Calculations with PBEsol in Quantum ESPRESSO are used to find the share of Pd replaced by Pt that brings the bulk modulus of Pd (fcc) to 249.3 GPa, within 4.0 GPa. Calculations are available only at the following settings: 0, 25, 50, 75 and 100 %.

Starting at 0 %, the value comes out as 207.0 GPa. Since the first run sat at the edge of the available settings and fell short, the next run uses 50 % from the remaining side. The result is 251.7 GPa. The target of 249.3 GPa is thus met within the tolerance, and the search stops here. An interpolation between the runs gives about 47.3 % for exactly 249.3 GPa.